Using PBEsol in VASP 6.6.1, I search for the biaxial strain in the (001) plane that gives Zn2SiGeN4 (P2_1) a mean nearest-neighbour distance of 1.861 Å, with a tolerance of 0.002 Å. Only the following settings can be used for a run: -3, -1.5, 0, +1.5 and +3 %.

The first run, at +1.5 %, gives 1.850 Å. The value so far is too low. Since stretching a crystal usually moves its atoms apart, I moved to +3 %, which gave 1.860 Å. The value is within the tolerance, which completes the search in two runs.